## Searching crystals of space group Pm for a target effective hole mass

The question here is which of the 10 crystals of space group Pm comes to an effective hole mass of 1.57 mₑ, to within 0.06 mₑ. Calculations are done one candidate at a time, with RPBE in SIESTA. Geometry relaxation was done separately with PBEsol, and the resulting structures were used as they stood.

The candidates and their band gaps, as obtained in earlier calculations, are as follows:

| candidate | band gap (eV) |
|---|---|
| Al2AsP | 1.4 |
| In2AsP | 0.4 |
| AlGa5P6 | 1.7 |
| Zr3Si2GeN8 | 1.7 |
| ScAl2GaO6 | 3.5 |
| Al6Sb3As2P | 0.7 |
| Sc3BN4 | 0.7 |
| AlInAsP | 1.4 |
| Al4Ga4Sb3As5 | 0.4 |
| Hf3Si2GeN8 | 2.1 |

Among crystals of space group Pm, a larger band gap has mostly gone with a larger effective hole mass in earlier results. The search used this as a guide. A first calculation for Al4Ga4Sb3As5 returns 0.15 mₑ. As the result falls short of the target, the next candidate has a larger band gap. AlGa5P6 (1.7 eV) yields 0.25 mₑ. To bring the value up, a candidate with a larger band gap is needed. ScAl2GaO6, whose band gap is 3.5 eV, gives 3.12 mₑ. Too high. Moving to a smaller band gap, the search takes Hf3Si2GeN8, at 2.1 eV, which returns 1.59 mₑ. That matches 1.57 mₑ closely enough, so the search stops after four runs.